# Matching a specified bulk modulus among crystals of space group C2/m

The question is which of 13 crystals of space group C2/m has a bulk modulus equal to 122 GPa to within 9 GPa. Candidates are calculated one after another with PET-MAD-S 1.6, using UPET.

Values of volume per atom for all candidates are available from earlier calculations and are given in the table.

```
candidate      volume per atom (Å³)
Ta3NbC4                       11.15
Ge3SnTe4                      28.10
Cs4RbF5                       26.19
HfTiPt2S8                     20.68
GeSnBi2Sb2Te8                 31.64
In2BiSbTe4                    33.17
Sn7Se5S2                      26.65
HfNbAl6                       16.38
HfTa3C2                       14.28
Y2ScAl3N6                     10.88
Y6ScInN8                      14.03
HfTaMoC3                      11.19
Cd2P2O7                       12.46
```

Selection rule, valid for crystals of space group C2/m: a larger volume per atom mostly indicates a lower bulk modulus, according to earlier results.

The first candidate is Y2ScAl3N6. Its bulk modulus is 191 GPa.

To lower the result, HfNbAl6 is chosen, whose volume per atom is larger (16.38 Å³). Its value is 116 GPa.

The search is complete: the crystal sought has been identified after two runs.